Finding the strain along the line at right angles to a shortest lattice vector under uniaxial stress that gives CdSn3O4 (single layer) a chosen mean nearest-neighbour distance

Using LDA in SIESTA 5.4.2, we vary the strain along the line at right angles to a shortest lattice vector under uniaxial stress for CdSn3O4 (single layer) until its mean nearest-neighbour distance comes to 2.190 Å, within 0.001 Å. Only the settings -2, -1, 0, +1 and +2 % are available for runs.

Our first run is at 0 %. It yields 2.193 Å. The value so far is too high. Since stretching a crystal usually moves its atoms apart, the next run uses -1 %, which gives 2.190 Å. This is within the tolerance, so the search ends here.